Determination of the biaxial strain in the (001) plane that yields a prescribed density in Zr3HfC4 (P4/mmm)

Calculations with PET-MAD-S 1.6 in UPET are used to find the biaxial strain in the (001) plane for which Zr3HfC4 (P4/mmm) attains a density of 7.855 g/cm³, to within 0.010 g/cm³. The settings considered here are restricted to -1, -0.5, 0, +0.5 and +1 %.

The search is begun at −1 %, where 8.116 g/cm³ is found. It is known that stretching a crystal usually lowers its density. With the current value too high, the calculation was therefore repeated at −0.5 %, which yielded 8.049 g/cm³. From a straight line through the two most recent results, the target is expected at about +0.95 %. The run is made at +1 %, the nearest available setting, and gives 7.856 g/cm³. The target of 7.855 g/cm³ is thus reached at +1 %, with 7.856 g/cm³.